The Debye temperature should be 567.76 K, within 10.00 K. Candidates: 10 crystals that contain oxygen, calculated in turn with SevenNet-0+D3(BJ) in SevenNet. Each candidate's volume per atom is already known from earlier calculations, as listed below.

```
candidate,volume per atom (Å³)
NbBiO4 (P2/c),13.44
In2CdO4 (spinel),14.23
Si4SN4O (Cm),12.43
TaNbGa2O8 (Cm),12.75
Sc2Cd3SnO8 (Cm),14.07
NaLiTa2O6 (Pmm2),12.48
Zr2HfSiO8 (Immm),11.62
NaLi3Ta2Nb2O12 (Cm),14.82
ScTaSiGeO8 (I-4m2),10.95
KScSn2O6 (Amm2),13.48
```

Earlier results for crystals that contain oxygen show that those with a larger volume per atom mostly have a lower Debye temperature. This guides the choice of the next candidate. The first candidate is In2CdO4. Its Debye temperature comes out as 331.03 K. Too low. NaLiTa2O6, whose volume per atom is 12.48 Å³, is smaller in volume per atom and gives 486.50 K. Linear estimate: target near volume per atom 11.57 Å³. Zr2HfSiO8, at 11.62 Å³, is closest among those left and gives 537.02 K. Drawing a straight line through the last two results gives about 11.10 Å³ for the volume per atom. Of those left, ScTaSiGeO8 (10.95 Å³) is nearest: 584.79 K. After four runs, no crystal was found. The search rule and the results point to a volume per atom from 10.95 Å³ to 11.62 Å³. No remaining candidate lies in that window. Closest so far: ScTaSiGeO8, with 584.79 K.